The task is to find the strain along [0001] under uniaxial stress at which the mean nearest-neighbour distance of InAlN2 (P3m1) reaches 1.950 Å, to within 0.001 Å. Calculations with PBEsol in SIESTA are used to answer it. The settings that can be calculated are -4.5, -3, -1.5 and 0 %. Values in between cannot be run.

The first run, at 0 %, gives 1.961 Å. With the current result too high, the search moves to −3 %, because stretching a crystal usually moves its atoms apart. The new value is 1.949 Å. This meets the target of 1.950 Å within tolerance. The search is complete after two runs. For exactly 1.950 Å, interpolation between the runs gives a setting of about −2.75 %.